### Biaxial strain in the (100) plane as a control on the mean nearest-neighbour distance of InTlTe2 (I4/mcm)

We ask at which biaxial strain in the (100) plane the mean nearest-neighbour distance of InTlTe2 (I4/mcm) reaches 3.0352 Å, within 0.0020 Å, and answer this with PET-OMat-S calculations in UPET 0.3.1. Calculations are available only at the following settings: -3, -2, -1 and 0 %.

At 0 %, the initial run returns 3.0594 Å.

The current value is too high, and the physics offers a clear guide here: stretching a crystal usually moves its atoms apart. Following this, the search turns to −2 %, where the value is 3.0365 Å. That result is close enough to the target, so no further runs are needed. In total the search took two runs.